Which biaxial strain in the (001) plane yields a minimum direct gap of 1.011 eV (within 0.010 eV) for Sc5AlInN7 (Cm)? We answer with revPBE calculations in SIESTA. Before these calculations, r2SCAN relaxes the crystal structures. The set of possible settings consists of -2.4, -1.6, -0.8 and 0 % and nothing in between.

At 0 %, the first calculation yields 1.153 eV. The run at the extreme setting returns a value above the target. This leaves settings on one side only, and the next candidate there is -0.8 %. It yields 1.101 eV.

The last two runs, joined by a straight line, reach the target near -2.18 %. The run at -2.4 %, the nearest setting, returns 0.987 eV. The target lies between the results at -2.4 % and -0.8 %, so we run at -1.6 %, between them. It gives 1.045 eV. Neither -2.4 % nor -1.6 % gives a result within the tolerance, although the target 1.011 eV lies between them and no setting exists in between. The best available choice is -2.4 %, with 0.987 eV. A linear estimate puts the target near -2.07 %.

The following table collects the runs in the sequence in which they are carried out.

| strain (%) | minimum direct gap (eV) |
|---|---|
| 0 | 1.153 |
| -0.8 | 1.101 |
| -2.4 | 0.987 |
| -1.6 | 1.045 |